Which of the crystals that contain gallium has the wanted minimum direct gap

The aim is to find, among 10 crystals that contain gallium, one with a minimum direct gap of 1.3 eV, within a tolerance of 0.1 eV. The calculations use LAK in VASP 6.6.1 and are done one candidate at a time. Before these calculations, all structures had been relaxed with r2SCAN.

The following table lists the known mean atomic mass of each candidate.

\begin{tabular}{lrr}
\hline
candidate & structure & mean atomic mass (u) \\
\hline
Sc2AlGa2N5 & R3m & 32.6 \\
Y5GaN6 & Amm2 & 49.9 \\
Ga4SbP2N & P-4m2 & 59.6 \\
GaInTe2 & I4/mcm & 109.9 \\
Al2GaAs2P & I-4m2 & 50.8 \\
AlGaIn2N4 & I-4 & 47.8 \\
Al2GaSb3 & Imm2 & 81.5 \\
SrGaSiH & P3m1 & 46.6 \\
Sc2Ga2InN5 & R3m & 41.4 \\
Al2GaBiAs2 & I-4m2 & 80.4 \\
\hline
\end{tabular}

We rely on a trend seen in earlier results for crystals that contain gallium. Those with a higher mean atomic mass mostly have a smaller minimum direct gap.

First we calculate Sc2AlGa2N5, which gives 2.8 eV.

Since the result exceeds the target, the next choice is Al2GaBiAs2, whose mean atomic mass of 80.4 u is higher. It yields 0.9 eV.

Too low. Moving to a lower mean atomic mass, the search takes Ga4SbP2N, at 59.6 u, which returns 0.2 eV.

The rule of thumb fails for Ga4SbP2N, whose result lies further from the target. So the mean atomic mass is not the only thing that counts. We continue the search. Since the value falls short of the target, SrGaSiH was taken next because of its lower mean atomic mass of 46.6 u. The result is 1.7 eV.

A linear estimate from the last two results points to a mean atomic mass of about 50.1 u. The closest candidate left is Y5GaN6, at 49.9 u. It gives 1.3 eV.

This crystal meets the target of 1.3 eV, and the search stops after five runs.